We have 12 crystals of two elements and want the one whose minimum direct gap is 1.9 eV, give or take 0.1 eV. Using LDA in SIESTA, we compute the minimum direct gap candidate by candidate. Before these calculations, the crystal structures were relaxed with a different method, PBE.

The table below gives the mean atomic mass of each candidate, which is known beforehand.

| candidate | mean atomic mass (u) |
|---|---|
| Al4C3 (R-3m) | 20.57 |
| SiO2 (C222_1) | 20.03 |
| AlAs (zinc blende) | 50.95 |
| HgTe (P3_221) | 164.09 |
| Si5Ge3 (P3m1) | 44.79 |
| RuP4 (P-1) | 44.99 |
| Si3Sn (P3) | 50.74 |
| ZrO2 (Pca2_1) | 41.07 |
| GaN (zinc blende) | 41.87 |
| In2O3 (C2/m) | 55.53 |
| Ga2O3 (Ia-3) | 37.49 |
| SiGe (R-3m) | 50.36 |

For crystals of two elements, earlier results suggest a simple rule: a higher mean atomic mass mostly means a smaller minimum direct gap. We follow it here.

1. The first candidate is HgTe, and its minimum direct gap comes out as 0.6 eV.
2. The value is too low. Going to a lower mean atomic mass, the next candidate is In2O3 at 55.53 u, giving 0.5 eV.
3. This goes against the rule of thumb: In2O3 takes us further from the target. The mean atomic mass is only part of the story, so we keep looking. Since the result is below the target, we pick Al4C3, with a lower mean atomic mass of 20.57 u. Result: 2.0 eV.

This is the crystal we were looking for, found after three runs.